The question addressed was at what biaxial strain in the (11-20) plane the volume per atom of CoCuSn2 (P-3m1) would be 17.70 Å³, with a tolerance of 0.02 Å³. It was answered by a series of PET-OMat-S calculations in UPET 0.3.1. Only the settings -2.4, -1.6, -0.8 and 0 % were accessible to the calculations.

At 0 %, the initial calculation yielded 18.10 Å³. The current value was too high, and because stretching a crystal usually gives it more volume, the search turned to the side this implied. At -0.8 % the result was 17.97 Å³. A straight line through the last two results reached the target at about -2.46 %. The nearest available setting was -2.4 %, which gave 17.69 Å³. This value satisfied the tolerance set for the target, and the search finished after three runs in total.